## Determination of the share of S replaced by Te that yields a prescribed static permittivity in NbAg3S4 (P-43m)

The aim is a static permittivity of 6.87 for NbAg3S4 (P-43m), with a tolerance of 0.20. The required share of S replaced by Te is located by a series of PBEsol calculations in VASP. The settings considered here are restricted to 0, 25, 50 and 75 %.

A first calculation at 0 % gives 5.61.
The first calculation used the setting at one end of the range and gave a value below the target. The search was accordingly restricted to the remaining side, where 50 % yielded 7.19.
Since the target is bracketed by the runs at 0 % and 50 %, an intermediate setting, 25 %, is chosen. It yields 6.39.
The target of 6.87 lies between the results for the neighbouring settings 25 % and 50 %, but neither result falls within the tolerance. The closest is 50 %, with 7.19. Linear interpolation between the two results places the target at about 40 %.